For SrSnS3 (R3m), we look for the pressure that brings the density to 4.47 g/cm³, within 0.02 g/cm³. Each setting is calculated with rev-vdW-DF2, using VASP 6.6.1. Possible runs are restricted to the settings 0, 1.5, 3, 4.5 and 6 GPa.

Starting at 0 GPa, the value comes out as 4.17 g/cm³. The value so far is too low. Since pressure raises the density, the next setting should lie on the side that corrects this, so the next run uses 3 GPa. It gives 4.38 g/cm³.

A linear estimate through the two latest runs points to about 4.3 GPa. Taking the nearest setting, 4.5 GPa, we obtain 4.47 g/cm³. The result falls within the tolerance. No further runs are needed.

Below is the full list of runs, in the same order as they were made.

```
pressure (GPa)  density (g/cm³)
0                          4.17
3                          4.38
4.5                        4.47
```